The share of Te replaced by Se that brings the bulk modulus of CdTe (zinc blende) to 50.82 GPa ± 0.50 GPa is sought, using PET-OMAD-S in UPET 0.3.1. Calculations can be set up at 0, 25, 50, 75 and 100 % and at no other settings.

The search begins at 25 %, with a result of 43.06 GPa. The result falls short of the target. A second run at 50 %, to find the direction, gives 44.93 GPa.

Not far enough yet. A run further on, at 75 %, gives 47.52 GPa. The last step went the right way but not far enough. The next run, at 100 %, gives 51.16 GPa. That meets the target within the tolerance. The search stops here after four runs.